# Searching crystals of four elements for a target effective hole mass

We search 8 crystals of four elements for an effective hole mass of 0.28 mₑ, with a tolerance of 0.03 mₑ, calculating one candidate at a time with optB88-vdW in CP2K. Structural relaxation was done beforehand, with PBE+D3(BJ). The table below lists the band gap of every candidate, taken from earlier calculations.

```
candidate           band gap (eV)
WMoSe3S (Cm)                0.822
WMo2Se4S2 (Cm)              0.819
Al2BAsN4 (Cm)               0.817
ScSbTeSe2 (R3m)             0.547
In6TeSe4S (Cm)              0.601
Hf3TeSe2S3 (P31m)           0.400
WMoTeSe3 (Pmn2_1)           0.731
CdMoTeO6 (P-42_1m)          3.053
```

Among crystals of four elements, a larger band gap has mostly gone with a larger effective hole mass in earlier results. This helps us decide which candidate to try. For CdMoTeO6, the first candidate, the calculated effective hole mass is 1.85 mₑ. Too high. A smaller band gap should help, so Hf3TeSe2S3 is next, with a band gap of 0.400 eV. It gives 0.27 mₑ. The target of 0.28 mₑ is met within the tolerance, so this is the crystal we wanted.